### Crystals of two elements screened for band gap

The question is which of 8 crystals of two elements has a band gap of 1.26 eV, within 0.09 eV. I calculated the band gap for one candidate at a time, with r2SCAN+D4 in VASP 6.6.1. I took structures that had already been relaxed with r2SCAN. Below is the mean atomic mass of each candidate, known before the search.

\begin{tabular}{lrr}
\hline
candidate & structure & mean atomic mass (u) \\
\hline
Au2O3 & Fdd2 & 88 \\
AgAu & P4/mmm & 152 \\
KN3 & I4/mcm & 20 \\
In5Hg & P-6m2 & 129 \\
CdTe & rock salt & 120 \\
Cs2O & R-3m & 94 \\
RbBr & rock salt & 83 \\
SiC & P3m1 & 20 \\
\hline
\end{tabular}

Earlier results for crystals of two elements show that those with a higher mean atomic mass mostly have a smaller band gap. I used that to choose among the candidates.

1. I started with RbBr, which gives 4.89 eV.
2. The result is above the target. I moved to a crystal with a higher mean atomic mass, AgAu with 152 u. It comes out at 0.00 eV.
3. The last two results, on a straight line, reach the target at a mean atomic mass near 134 u. Among the candidates left, In5Hg is nearest with 129 u. It comes out at 0.00 eV.
4. Too low, so I picked Cs2O, whose mean atomic mass is lower at 94 u. Its result is 1.30 eV.

This is the one. The search among the crystals stops here.